Among 9 crystals of three elements, one with a transverse speed of sound of 2.586 km/s within 0.050 km/s is the goal. We compute the transverse speed of sound candidate by candidate with MACE-MPA-0 in MACE 0.3.16.

We already know the mean atomic mass of every candidate and list it below.

| candidate | mean atomic mass (u) |
|---|---|
| MnPdSi (P-62m) | 63.15 |
| Mn2PdPt (Pmmm) | 102.84 |
| Fe2Co2Pt (R3m) | 84.93 |
| La2Zn3Pt3 (Amm2) | 132.40 |
| Fe2PdIr (P4/mmm) | 102.58 |
| NaTaO2 (P6_3/mmc) | 58.98 |
| Cd4SeS3 (P-43m) | 78.10 |
| CoCuTe4 (P2_1/c) | 105.48 |
| Ta4Si3C (Pm-3m) | 102.51 |

The choice follows a trend from earlier results for crystals of three elements: those with a higher mean atomic mass mostly have a lower transverse speed of sound.

We begin with Ta4Si3C and obtain 2.967 km/s. The value lies above the target, and CoCuTe4, with a higher mean atomic mass of 105.48 u, comes next. The calculation yields 2.240 km/s. The result falls short of the target. We turn to a crystal with a lower mean atomic mass, Fe2PdIr with 102.58 u, and obtain 2.585 km/s. The search therefore ends with this crystal, after three runs.